Searching crystals of space group P6_3mc for a target maximum atomic spin moment

Using PBE+U in VASP, we go through 8 crystals of space group P6_3mc one by one, looking for a maximum atomic spin moment of 2.8 μB within 0.2 μB. For each candidate, the volume per atom from earlier calculations is as follows.

| candidate | volume per atom (Å³) |
|---|---|
| CsCrSe2O6 | 18.5 |
| K6FeO4 | 21.5 |
| Ni6GeO8 | 16.0 |
| K3Na3CoO4 | 16.8 |
| Na6FeO4 | 14.8 |
| Sr4Gd3Cu3 | 32.8 |
| LiEuSn | 27.8 |
| Rb6FeO4 | 26.0 |

For crystals of space group P6_3mc, earlier calculations suggest that the volume per atom and the maximum atomic spin moment tend to rise together: a larger volume per atom mostly means a larger maximum atomic spin moment. That guides which candidate to try.

To start, we calculate Ni6GeO8 and get 1.7 μB.

Below the target. CsCrSe2O6 has a larger volume per atom, 18.5 Å³, and gives 2.9 μB.

So this is the one, and no further candidates need checking.